## A wanted elastic constant C33 sought among crystals that contain zinc

Among 11 crystals that contain zinc, one with an elastic constant C33 of 100.0 GPa, within 3.0 GPa, is sought. The elastic constant C33 is calculated for one candidate after another with PET-OMAD-S in UPET.

For each candidate, the mean nearest-neighbour distance from earlier calculations is shown in the table.

```
candidate    structure  mean nearest-neighbour distance (Å)
Mg3Zn4HgS8         R3m                                2.355
Mg3ZnSe4          R-3m                                2.690
ZnBeGeSnP4         I-4                                2.253
MgZn2Se3          P3m1                                2.457
ZnHgS2          P6_3mc                                2.374
ZnGaInSe4          I-4                                2.459
Zn2Hg2Te3Se        R3m                                2.639
ZnSnP2           I-42d                                2.400
MgZnTe2           P3m1                                2.673
MgZn4Te5           R3m                                2.642
Zn3In2            R-3m                                2.676
```

The choice is guided by earlier results for crystals that contain zinc, in which those with a larger mean nearest-neighbour distance mostly have a lower elastic constant C33.

The search starts with ZnBeGeSnP4, giving 125.5 GPa. Too high a value is obtained, so the search moves to a larger mean nearest-neighbour distance. For ZnSnP2, with 2.400 Å, the result is 103.1 GPa. With a straight line through the last two results, the target is placed at a mean nearest-neighbour distance of about 2.420 Å. Of the candidates left, MgZn2Se3 is nearest, at 2.457 Å, and the result is 99.9 GPa. This crystal matches the target of 100.0 GPa, and the search is stopped.